The target is a lattice parameter a of 7.3422 Å, within 0.0500 Å, among 10 crystals of space group I-4. Each candidate is calculated in turn with SG4, using VASP 6.6.1. The mean atomic mass of each candidate is already known:

<table>
<tr><th>candidate</th><th>mean atomic mass (u)</th></tr>
<tr><td>ZnCu2GeSe4</td><td>72.62</td></tr>
<tr><td>CdCu2GeSe4</td><td>78.50</td></tr>
<tr><td>Cu2ZnSnSe4</td><td>78.38</td></tr>
<tr><td>Al2InAgTe4</td><td>98.38</td></tr>
<tr><td>NaAl2AgTe4</td><td>86.90</td></tr>
<tr><td>MgCu2GeSe4</td><td>67.49</td></tr>
<tr><td>TlCu2BSe4</td><td>82.27</td></tr>
<tr><td>Al2CuAgTe4</td><td>91.97</td></tr>
<tr><td>LiAl2AgTe4</td><td>84.90</td></tr>
<tr><td>InCu2BSe4</td><td>71.08</td></tr>
</table>

The choice is guided by earlier results for crystals of space group I-4: those with a higher mean atomic mass mostly have a larger lattice parameter a.

The first candidate is NaAl2AgTe4, with a lattice parameter a of 6.6037 Å. The value is below the target. A candidate with a higher mean atomic mass, Al2InAgTe4 at 98.38 u, gives 7.3571 Å. This is the crystal the search was looking for, found after two runs.